I want to know at which strain along [100] under uniaxial stress the band gap of BaAgSeF (P4/nmm) reaches 1.233 eV, within 0.005 eV. I answer this with PBEsol calculations in the unnamed code. The available runs cover 0, +1, +2 and +3 % and nothing in between.

My first calculation is at 0 %. It gives 1.272 eV. My first run used a setting at one end of the available range, and the value came out too high. That left only the settings on one side. I ran +1 % next, and it gave 1.246 eV. The last step went the right way but not far enough, so I go further, to +2 %. It gives 1.219 eV. This search has no successful setting. Between the neighbouring settings +1 % and +2 % the result passes the target of 1.233 eV, but neither run lands within the tolerance. I record +1 %, at 1.246 eV, as the closest. A straight line between the two results crosses the target at about +1.5 %.